At what biaxial strain in the (001) plane does the band gap of MgZnTe2 (P-4m2) come to 1.388 eV within 0.010 eV? I determined this with PBEsol calculations in VASP 6.6.1. The available runs cover 0, +1, +2 and +3 % and nothing in between.

I start at +1 % and get 1.477 eV. That is too high, and one run does not tell me which way to go, so I try +2 % next. It gives 1.385 eV. That meets the target: at +2 % the value is 1.385 eV, reached after two runs.